This section traces a search for the thickness of a film with (110) faces at which the surface energy of WSiGe (I4mm) equals 1.919 J/m², within 0.005 J/m², based on PBE calculations performed in Quantum ESPRESSO. Calculations are available only at the following settings: 4.6, 7, 9.3 and 11.6 Å.

At 11.6 Å, the initial run returns 1.953 J/m². A value that is too high at the very end of the range leaves only one direction open. The search accordingly moves to 9.3 Å, where the result is 1.920 J/m². The value falls within the tolerance, and the search stops here, having used two runs.